## Control of the mean nearest-neighbour distance of Sn3PbTe4 (Pm-3m) through the pressure

I searched for the pressure at which the calculated mean nearest-neighbour distance of Sn3PbTe4 (Pm-3m) equals 3.09 Å within 0.01 Å. All runs used r2SCAN in GPAW. Only a fixed set of settings could be run, namely 0, 1.5, 3 and 6 GPa.

The first run, at 0 GPa, gave 3.20 Å. The last result was too high, and because pressure usually brings the atoms closer together, the following run used 1.5 GPa. It returned 3.17 Å. A linear estimate from the last two results puts the target near 5.5 GPa. I used the closest available setting, 6 GPa, which gave 3.09 Å. This is within the tolerance, so the search ended there after three runs.